## Screening crystals of space group P-6m2 that contain antimony for a specified density

Which of 13 crystals of space group P-6m2 that contain antimony has a density of 5.5 g/cm³, within 0.3 g/cm³? To find out, the density was calculated for one candidate after another with SevenNet-l3i5 in SevenNet 0.13.0.

The table below gives the mean atomic mass of every candidate, which was known beforehand.

\begin{tabular}{lr}
\hline
candidate & mean atomic mass (u) \\
\hline
BaPtSb & 151 \\
Hf6BiSb & 175 \\
Al2SbAs & 63 \\
Ti6BiSb & 77 \\
Y4SbAsS3 & 72 \\
HfTiSbP & 95 \\
Y4Sb2S3 & 77 \\
Sc6BiSb & 75 \\
AgAu2Sb & 156 \\
Ga2SbAs & 84 \\
In2SbAs & 107 \\
Zr6BiSb & 110 \\
Mg14AlSb & 31 \\
\hline
\end{tabular}

The choice of candidates was guided by earlier results for crystals of space group P-6m2 that contain antimony, in which a higher mean atomic mass is mostly accompanied by a higher density.

1. For the first candidate, Ti6BiSb, the density is 7.0 g/cm³.
2. Since the result is too high, I moved to Al2SbAs, whose mean atomic mass is lower at 63 u, and this gives 4.8 g/cm³.
3. The last two results give a linear estimate of about 67 u for the mean atomic mass. Among those left, Y4SbAsS3 comes nearest at 72 u, and its result is 4.5 g/cm³.
4. This is further from the target than before, despite the mean atomic mass of Y4SbAsS3, so the mean atomic mass alone cannot guide the search. I carried on nonetheless. Since the result is too low, I moved to Sc6BiSb, whose mean atomic mass is higher at 75 u, and this gives 5.4 g/cm³.

This lies close enough to the target of 5.5 g/cm³, so the search ended with this crystal after four runs.